Screening crystals of space group Pmn2_1 that contain arsenic for a chosen shear modulus

To find the crystal among 10 crystals of space group Pmn2_1 that contain arsenic whose shear modulus is 35.03 GPa, within 3.00 GPa, the candidates were calculated one by one with UPET at the PET-MAD-S 1.6 level. For each of the candidates, the formation energy had already been calculated previously, and the values are listed below.

```
candidate   formation energy (eV/atom)
Ag3AsSe4                       -0.1183
Ga2AsCl                        -0.4092
GaAlAs2                        -0.5287
Ca6AsPN2                       -1.2728
In3AsP2                        -0.3735
Ga2InSbAsP                     -0.3235
IrAsS                          -0.6765
Ru2AsP                         -0.4478
Zr2SiAs                        -0.9515
Al2SbAs                        -0.4132
```

The choice of candidates was guided by earlier results for crystals of space group Pmn2_1 that contain arsenic, which show that those with a higher formation energy mostly have a lower shear modulus.

The search begins with Ag3AsSe4, for which the calculation gives 11.37 GPa.

As this is too low, a crystal with a lower formation energy was needed, so Al2SbAs (formation energy of -0.4132 eV/atom) came next and gave 33.47 GPa.

This value is sufficiently close to the target, so this crystal is the one the search was aiming for.